This section determines the biaxial strain in the (111) plane that brings the maximum zone-centre phonon frequency without LO shift of Cu2O (Pn-3m) to 643.3 cm⁻¹ within 1.0 cm⁻¹. The calculations use r2SCAN in VASP 6.6.1. The calculations cover only the settings -1.5, 0, +1.5 and +3 %.

The search opens with a run at 0 %. It yields 653.0 cm⁻¹.

We are above the target but cannot yet tell which way to move, so we calculate at +3 % as well. This gives 643.2 cm⁻¹.

This meets the target 643.3 cm⁻¹ within the tolerance and ends the search after two runs.